**Dependence of the in-plane stress of W3MoSe8 (Imm2) on biaxial strain in the (010) plane**

For W3MoSe8 (Imm2), the biaxial strain in the (010) plane is sought at which the in-plane stress equals 1.39 GPa, with a tolerance of 0.30 GPa. The values are obtained from calculations with GFN1-xTB in tblite. Only the settings -1.6, -0.8, +0.8 and +1.6 % are accessible to calculation.

A first calculation is carried out at -1.6 % and returns -3.20 GPa. The result so far is too low. The relation that more stretching needs more tensile stress determines the side on which the search continues, and the calculation at -0.8 % yields -1.55 GPa. According to a linear estimate from the last two runs, the target lies at about +0.63 %. The calculation is carried out at +0.8 %, the nearest available setting, and produces 1.47 GPa. The result is therefore close enough to the target of 1.39 GPa, and the search ends after three runs.